Search over share of Sn replaced by In for a chosen density of states near the Fermi level of LuPtSn (P-62m)

Which share of Sn replaced by In brings the density of states near the Fermi level of LuPtSn (P-62m) to 0.355 states/eV per atom, give or take 0.010 states/eV per atom? The answer comes from PBE calculations in VASP. The data set covers 0, 33.3, 66.7 and 100 % and no intermediate settings.

The search opens with a run at 33.3 %, which gives 0.434 states/eV per atom.

This is too high, and one run does not show which way to go, so a second run follows at 0 %. It gives 0.359 states/eV per atom. This is within the tolerance, so the search ends here.